**Screening crystals that contain barium for a given band gap on the k-point mesh**

This section looks for a band gap on the k-point mesh of 2.97 eV, within 0.10 eV, among 9 crystals that contain barium. We compute the band gap on the k-point mesh of each candidate separately, with PBE+U in VASP 6.6.1. Gaps under 0.1 eV are given as zero. Earlier calculations give the formation energy of each candidate. The table lists these values.

<table>
<tr><th>candidate</th><th>structure</th><th>formation energy (eV/atom)</th></tr>
<tr><td>Ba3FeIr2O9</td><td>P6_3/mmc</td><td>-2.167</td></tr>
<tr><td>BaSrGd4O8</td><td>Pmc2_1</td><td>-3.617</td></tr>
<tr><td>Ba2LaFe3O7</td><td>Fmmm</td><td>-2.497</td></tr>
<tr><td>Ba2Sr2Ni3F14</td><td>P-62m</td><td>-3.402</td></tr>
<tr><td>Ba2PrMn3O9</td><td>P-3c1</td><td>-2.602</td></tr>
<tr><td>Ba3ScVO6</td><td>C2/c</td><td>-3.155</td></tr>
<tr><td>Ba3CaV2O9</td><td>P6_3/mmc</td><td>-3.010</td></tr>
<tr><td>BaLaMnO4</td><td>Aem2</td><td>-2.991</td></tr>
<tr><td>BaTm2MnO5</td><td>I4/mcm</td><td>-3.276</td></tr>
</table>

Earlier work on crystals that contain barium shows a trend. A higher formation energy mostly comes with a smaller band gap on the k-point mesh. The next candidate is chosen with this in mind. We start with Ba3CaV2O9. The calculated band gap on the k-point mesh is 1.95 eV. The value falls short of the target. A lower formation energy is called for. BaTm2MnO5 has -3.276 eV/atom and gives 2.93 eV. This meets the target of 2.97 eV, so the search ends here.